### In search of the right biaxial strain in the (001) plane: the density of Ni5S8 (C2/m)

At which biaxial strain in the (001) plane does the density of Ni5S8 (C2/m) reach 4.40 g/cm³, within 0.01 g/cm³? Calculations with PBE in VASP are used to answer this question. Within this study, a crystal can be computed at -2, -1, 0, +1 and +2 % only.

At 0 %, the starting point, the calculation returns 4.52 g/cm³. It is well established that stretching a crystal usually lowers its density. As the current result was too high, the setting +2 % was the sensible next choice, and it returned 4.40 g/cm³. That is close enough to the target of 4.40 g/cm³, so the search stops after two runs.